Which of 11 crystals of two elements has a Fermi velocity of 2.06 ×10⁵ m/s, within 0.20 ×10⁵ m/s? This is answered by calculating the Fermi velocity of one candidate at a time, with WC in FLEUR. Structural relaxation was done beforehand with PBEsol, and the values here were calculated on those structures.

The table below lists the mean atomic mass of each candidate, which was known before the search began.

| candidate | mean atomic mass (u) |
|---|---|
| FePd (P4/mmm) | 81.13 |
| ZrC (rock salt) | 51.62 |
| ScSb (rock salt) | 83.36 |
| ZnSe (NiAs type) | 72.18 |
| RuW3 (Cu3Au type) | 163.15 |
| TiW2 (I4/mmm) | 138.52 |
| FeSi (zinc blende) | 41.97 |
| Ag3Au (Cu3Au type) | 130.15 |
| TiH2 (fluorite) | 16.63 |
| FeCo (Cmme) | 57.39 |
| IrRu (P-3m1) | 146.64 |

Among crystals of two elements, earlier results suggest that a higher mean atomic mass mostly goes with a higher Fermi velocity. The search uses this to choose the next candidate.

1. The search begins with Ag3Au, which gives 10.76 ×10⁵ m/s.
2. The last result is too high, so a crystal with a lower mean atomic mass is next: TiH2, whose mean atomic mass is 16.63 u. It gives 1.93 ×10⁵ m/s.

This crystal meets the target of 2.06 ×10⁵ m/s, which ends the search.